Target mean nearest-neighbour distance of Hf2CoNi2Si4 (Imm2): determination of the pressure

The pressure is sought at which Hf2CoNi2Si4 (Imm2) has a mean nearest-neighbour distance of 2.3456 Å within 0.0020 Å. Each run is an r2SCAN calculation in VASP 6.6.1. Calculations are available only at 0, 3, 6 and 12 GPa.

A first run at 0 GPa yields 2.3802 Å.

The value so far is too high. Since pressure usually brings the atoms closer together, the next setting is 3 GPa, which gives 2.3707 Å.

A linear estimate from the last two runs puts the target near 10.9 GPa. The closest setting available is 12 GPa, which gives 2.3464 Å.

The target 2.3456 Å is met within the tolerance, which ends the search after three runs.

All runs described above, in order of execution:

| pressure (GPa) | mean nearest-neighbour distance (Å) |
|---|---|
| 0 | 2.3802 |
| 3 | 2.3707 |
| 12 | 2.3464 |